The task is to find the biaxial strain in the (001) plane at which HfTi3Si4 (Pm) has a mean nearest-neighbour distance of 2.4514 Å. A deviation of 0.0040 Å is allowed. Each run uses PBE in Quantum ESPRESSO 7.5. The runs are limited to -4.5, -3, -1.5 and 0 %.

We begin with 0 %. This gives 2.5129 Å.

So far the result is too high. Since stretching a crystal usually moves its atoms apart, we move to −3 %. The result is 2.4634 Å.

The last step went the right way but not far enough. So we go further, to −4.5 %. It gives 2.4409 Å.

Here the target of 2.4514 Å lies between two neighbouring settings, −4.5 % and −3 %. Neither of their results is within the tolerance. Of the two, −4.5 % comes closest, at 2.4409 Å. Interpolating linearly, the target would be met at about −3.8 %.